The goal is a mean nearest-neighbour distance of 2.5109 Å for TaNbAsP (Imm2), within 0.0030 Å. We look for the biaxial strain in the (010) plane that gives it. The runs use PBEsol in VASP. Nothing between the listed points is computed. The available settings are -3, -1.5, 0, +1.5 and +3 %.

First try: +1.5 %. That gives 2.5545 Å. The value came out too high. What we know is that stretching a crystal usually moves its atoms apart. So -1.5 % is the sensible next step. It gives 2.5257 Å. The last two runs define a straight line. That line reaches the target around -3.0 %. So we go to -3 %, which gives 2.5128 Å. That is close enough to the target. The search took three runs.